### Adjustment of biaxial strain in the (0001) plane to obtain a given band gap in BN (P-6m2)

Calculations with rev-vdW-DF2 in Quantum ESPRESSO 7.5 are used to identify the biaxial strain in the (0001) plane that brings the band gap of BN (P-6m2) to 4.439 eV, within 0.010 eV. Results can be obtained at -4.5, -3, -1.5 and 0 %, and at no other settings.

A first calculation is carried out at 0 % and returns 4.286 eV. The search began at the edge of the range of settings, where the computed value proved too low. All remaining candidates lie on a single side, and among them -1.5 % is examined next, with a result of 4.367 eV.

A linear estimate based on the last two results places the target near -2.8 %. The run is therefore made at -3 %, the closest available setting, and yields 4.445 eV. This agrees with the target within the tolerance, so no further calculation is required.